**Al2PBr (R-3m): pressure required for a given volume per atom**

Task: find the pressure that brings the volume per atom of Al2PBr (R-3m) to 20.05 Å³ (tolerance 0.04 Å³). Method: PBE, program: GPAW. The set of settings for which results can be obtained is limited to 0, 0.5, 1, 1.5 and 2 GPa.

Starting at 0 GPa gives 20.81 Å³. With the value too high, the next setting is chosen on the side indicated by physics: pressure lowers the volume per atom. This gives 1 GPa, with the result 20.39 Å³. A line through the last two points meets the target at about 1.81 GPa. The run at 2 GPa, the nearest setting, yields 20.02 Å³. This meets the target 20.05 Å³ within the tolerance. The search ends, having taken three runs.